Calculations with SevenNet-l3i5+D3(BJ) in SevenNet are used to search 8 crystals that contain cadmium for one with a Debye temperature of 172.6 K, within 5.0 K. Only one candidate is calculated at a time. The table below lists the mean nearest-neighbour distance of the candidates, taken from earlier calculations.

| candidate | structure | mean nearest-neighbour distance (Å) |
|---|---|---|
| HgCdSe2 | P6_3mc | 2.663 |
| InCdAgSe3 | Cc | 2.602 |
| Al6Cd4SO12 | I-43m | 1.877 |
| Cs3CdCl5 | I4/mcm | 2.927 |
| MgZn4CdTe6 | Cm | 2.672 |
| CdS | P6_3mc | 2.540 |
| LiCdN | P2_1/c | 2.080 |
| Cs2CdS2O6 | R-3m | 1.911 |

The selection is guided by earlier results for crystals that contain cadmium, in which a larger mean nearest-neighbour distance mostly accompanies a lower Debye temperature.

A first calculation is made for Cs3CdCl5, giving 137.8 K. As the result is too low, HgCdSe2 is taken next, its mean nearest-neighbour distance of 2.663 Å being smaller. The calculation gives 140.6 K. A value below the target calls for a crystal with a smaller mean nearest-neighbour distance. The choice falls on CdS (2.540 Å), which yields 186.6 K. From a linear estimate based on the last two results, the target should be met at a mean nearest-neighbour distance near 2.577 Å. The closest candidate left is InCdAgSe3, with 2.602 Å, for which 156.1 K is obtained. On the basis of the results obtained and the rule used to guide the search, the required crystal is expected to have a mean nearest-neighbour distance between 2.540 Å and 2.602 Å. None of the candidates not yet calculated falls within this interval. The closest value found is that of CdS, 186.6 K, and the search is therefore ended after four runs.